Target: a density of 7.502 g/cm³ for CuAgO (Cmme), within 0.070 g/cm³, to be reached by adjusting the pressure. Runs use PET-OMAD-S in UPET. Calculations are available at 0, 2.5, 5 and 10 GPa and at no other settings.

Run one is at 10 GPa and gives 8.383 g/cm³. Next run: 5 GPa, chosen because the value is too high and pressure raises the density. It gives 7.900 g/cm³. By a straight line through the last two points, the target lies at about 0.9 GPa. The run at 0 GPa, the closest setting available, gives 6.991 g/cm³. A straight line through the last two runs reaches the target at about 2.8 GPa. The nearest available setting is 2.5 GPa, which gives 7.517 g/cm³. This is within the tolerance, so the search ends.